Which of 10 crystals of space group P6/mmm has a density of 4.4 g/cm³, within 0.1 g/cm³? The density is calculated with PBE in the unnamed code, one candidate at a time.

The mean atomic mass of each candidate is known in advance, as the table shows:

| candidate | mean atomic mass (u) |
|---|---|
| Ni3N2 | 40.8 |
| Be2Se | 32.3 |
| SrC8 | 20.4 |
| ScIn3Rh | 98.5 |
| Zn4BeO | 47.8 |
| Si4S | 28.9 |
| Y | 88.9 |
| KP5 | 32.3 |
| BeB | 9.9 |
| ZrPdSi4 | 51.7 |

For crystals of space group P6/mmm, the mean atomic mass and the density tend to rise together. Earlier results show that a higher mean atomic mass mostly means a higher density. The search follows that hint.

First up is SrC8, with a result of 2.9 g/cm³.

The result is too low. The next pick is ZrPdSi4, with a higher mean atomic mass of 51.7 u. It returns 3.2 g/cm³.

That is too low, so the next candidate should have a higher mean atomic mass. The choice is Y, whose mean atomic mass is 88.9 u. It gives 4.4 g/cm³.

That result is close enough to the target of 4.4 g/cm³. The search ends with this crystal.